The question is which of 12 crystals that contain arsenic has a density of 3.72 g/cm³, within 0.06 g/cm³. The density is calculated with PET-MAD-S 1.6 in UPET, one candidate at a time. Already known for every crystal is the mean atomic mass, given in the table below.

| candidate | structure | mean atomic mass (u) |
|---|---|---|
| AlGa5As3N3 | Pm | 53.53 |
| AlIn3As3N | P3m1 | 76.28 |
| In4SbAs2P | Pm | 95.23 |
| HgPtAs2 | R3m | 136.38 |
| Al4In2As5N | P3m1 | 60.52 |
| GaInAsP | P3m1 | 72.61 |
| Ga3InAs4 | I-42m | 77.96 |
| GaAl3As4 | Pm | 56.29 |
| CaCd2As2 | P-3m1 | 82.95 |
| AlGa3As3P | Cm | 61.49 |
| AlAs | zinc blende | 50.95 |
| Al2Ga2As3N | R3m | 54.02 |

The choice is guided by a trend seen in earlier results for crystals that contain arsenic: a higher mean atomic mass mostly goes with a higher density. I began with CaCd2As2 and got a density of 5.69 g/cm³. To bring the value down, AlAs is next, as its mean atomic mass is lower (50.95 u). The result is 3.69 g/cm³. It falls within the tolerance, so the crystal has been found.